This memo reports a search for the biaxial strain in the (10-10) plane at which AlGaSbAs (R3m) has a volume per atom of 26.1 Å³, to within 0.1 Å³. All runs use PBEsol in VASP. Runs are available only at -2, -1, 0, +1 and +2 %.

Starting at 0 % yields 25.7 Å³.

At this stage the value is too low. Given that stretching a crystal usually gives it more volume, +1 % is the setting to try. It returns 26.1 Å³. Since this is within tolerance, the search ends after two runs.